At which biaxial strain in the (10-10) plane does the volume per atom of WSiC2 (P3m1) reach 12.102 Å³, within 0.040 Å³? We answer this with PBE calculations in VASP. The calculations can be run at -2.4, -1.2, 0, +1.2 and +2.4 % and at no other settings.

The first run, at 0 %, gives 11.713 Å³. So far the result is too low. It is known that stretching a crystal usually gives it more volume, so +1.2 % is the next setting to try. It gives 11.904 Å³. A straight line through the last two runs reaches the target at about +2.4 %. The nearest available setting is +2.4 %, which gives 12.100 Å³. This matches the target of 12.102 Å³ within tolerance. The search stops after three runs.

The runs discussed on this page are summarised in the table below, in the order they were made.

```
strain (%)  volume per atom (Å³)
0                         11.713
1.2                       11.904
2.4                       12.100
```